Here the band gap of Ca3LiMgB3N6 (R-3m) should come out at 2.583 eV, within 0.007 eV. The unknown is the biaxial strain in the (0001) plane. We search for it with r2SCAN runs in the unnamed code. We can only run the calculations at 0, +1.2, +2.4 and +3.6 %.

Run one, at +2.4 %, returns 2.531 eV.

The value is below the target. To find out which way to move, we add a run at +1.2 %. This gives 2.579 eV. That is close enough to 2.583 eV. The search stops after two runs.